### Finding the pressure that gives Ti3CrCN3 (Cm) a chosen mean nearest-neighbour distance

The question here is at which pressure the mean nearest-neighbour distance of Ti3CrCN3 (Cm) comes to 2.0418 Å, to within 0.0006 Å. Calculations with PBEsol in the unnamed plane-wave code are used to find it. Only the following settings can be computed: 0, 1.5, 3, 4.5 and 6 GPa.

We start with 0 GPa and obtain 2.0518 Å. The result is too high. Physics helps with the next choice here: pressure usually brings the atoms closer together. Following this, we move to 3 GPa, which gives 2.0462 Å. A straight line through the last two runs reaches the target at about 5.4 GPa. The nearest setting available is 6 GPa, which gives 2.0406 Å. The target lies between the results at 3 GPa and 6 GPa, so we try 4.5 GPa, which lies between them. It gives 2.0434 Å. Since the neighbouring settings 4.5 GPa and 6 GPa give results on either side of the target of 2.0418 Å, and both fall outside the tolerance, the search cannot succeed with the settings available. The nearer result belongs to 6 GPa, at 2.0406 Å. Linear interpolation between the two suggests a setting of about 5.4 GPa.

All runs described above are summarised in the next table, in the order in which they were made.

| pressure (GPa) | mean nearest-neighbour distance (Å) |
|---|---|
| 0 | 2.0518 |
| 3 | 2.0462 |
| 6 | 2.0406 |
| 4.5 | 2.0434 |